Calculations with PET-OMAD-S in UPET are used to find at which pressure the volume per atom of AlGaIn2S6 (P-6m2) comes to 20.445 Å³, within 0.050 Å³. Runs could be performed at 0, 1, 2 and 4 GPa and at no other settings.

To begin with, a run at 0 GPa gives 20.687 Å³. Here the value was too high, and pressure lowers the volume per atom. The next setting chosen on that basis was 2 GPa, giving 20.201 Å³.

By a linear estimate from the last two runs, the target lies at about 1.0 GPa. At 1 GPa, the nearest setting available, the value is 20.434 Å³. The result falls within the tolerance, which concluded the search.

Below, each of the runs described in this section is listed in the order in which it was made.

```
pressure (GPa)  volume per atom (Å³)
0                             20.687
2                             20.201
1                             20.434
```